Finding a crystal with a chosen bulk modulus among crystals of three elements

Which of 12 crystals of three elements had a bulk modulus of 143.1 GPa, within 7.0 GPa? To find out, we calculated the bulk modulus of one candidate at a time, using MACE-MPA-0 in MACE 0.3.16.

Earlier calculations had given us the volume per atom for each candidate. The table below lists them.

| candidate | structure | volume per atom (Å³) |
|---|---|---|
| YInO3 | R32 | 14.20 |
| LaTiSi | I4_1md | 23.95 |
| NiCu3Ru | I4mm | 12.18 |
| AlRhRu | P3m1 | 14.07 |
| ZnSiO3 | Pnma | 8.60 |
| In2Ni3Sb | P6/mmm | 17.52 |
| TiVB2 | P4/mmm | 10.66 |
| CsCdBr3 | cubic perovskite | 35.97 |
| Zn7Se3S4 | R3m | 21.69 |
| Al5As4P | I-4 | 22.81 |
| Cr4CN3 | Pm-3m | 8.20 |
| Cr3FeS8 | R-3 | 14.96 |

We used a trend seen in earlier results for crystals of three elements: those with a larger volume per atom mostly had a lower bulk modulus. This guided which candidate we picked.

As the first candidate we took Cr3FeS8. The result was 89.9 GPa. Since the value was too low, the next candidate needed a smaller volume per atom. We took ZnSiO3 (8.60 Å³), which gave 233.4 GPa. Using a linear estimate from the last two results, we expected the target at a volume per atom of about 12.60 Å³. Among the remaining candidates, NiCu3Ru was nearest, at 12.18 Å³. It gave 164.3 GPa. We drew a straight line through the last two results. It reached the target at a volume per atom of about 13.28 Å³, so we took AlRhRu, the closest remaining candidate at 14.07 Å³. It gave 231.9 GPa. With AlRhRu the value went the wrong way, even though the rule of thumb said otherwise. The volume per atom was clearly not the only factor. We kept searching. We were above the target. Following the rule of thumb, we tried YInO3, whose volume per atom of 14.20 Å³ is larger. The result was 144.3 GPa. This was the crystal we had been looking for, so the search stopped here.